### Selecting from crystals that contain thallium by volume per atom

Sought among 9 crystals that contain thallium: a volume per atom of 11.71 Å³, within 0.60 Å³. Candidates are calculated one at a time with PBE+U in VASP.

Already known mean atomic mass per candidate:

| candidate | mean atomic mass (u) |
|---|---|
| Na3TlNi4F12 (Amm2) | 36.8 |
| Cr4InTlO9 (C2/m) | 44.7 |
| V2TlAgO6 (C2/c) | 51.0 |
| VTlCu6O8 (Imm2) | 47.8 |
| MnCrTl2F7 (Imma) | 59.0 |
| Tl3FeF6 (Fm-3m) | 78.3 |
| Cs6Gd4TlHg12 (Immm) | 175.6 |
| MnTl2O3 (Pnma) | 85.3 |
| CrTl3O3 (I-43m) | 101.9 |

Earlier results for crystals that contain thallium show that a higher mean atomic mass mostly goes with a larger volume per atom. This guides the choice of candidates.

First candidate: VTlCu6O8, 12.81 Å³.

The result is too high, which points to a lower mean atomic mass. The next candidate is therefore Cr4InTlO9, with a mean atomic mass of 44.7 u, and it gives 12.01 Å³.

This crystal is the one looked for, and the search ends here.